Among 10 crystals that contain barium, we searched for one with a band gap of 1.7 eV, within 0.1 eV, calculating one candidate at a time with CP2K at the rev-vdW-DF2 level.

The previously known mean atomic masses of the candidates are collected in the following table.

```
candidate  structure  mean atomic mass (u)
BaSe3        P-42_1m                    94
K3BaSe2Br     P4/mmm                    70
Ba2Bi2Se5      P-3m1                   121
Ba3Te2Se       P-6m2                   124
BaPb5         P6/mmm                   196
BaF2        fluorite                    58
BaSn2      CdI2 type                   125
Ba2ZrTiO6     P4/mmm                    51
BaLiSb         P-6m2                    89
BaSr4           R-3m                    98
```

Since earlier results for crystals that contain barium show that a higher mean atomic mass mostly goes with a smaller band gap, the candidates are chosen with this in mind.

For the first candidate, K3BaSe2Br, the calculation gives 0.6 eV.

With the result below the target, we turned to Ba2ZrTiO6, whose mean atomic mass of 51 u is lower, and found 1.8 eV.

This crystal is therefore the one that was looked for, and the search ends after two runs.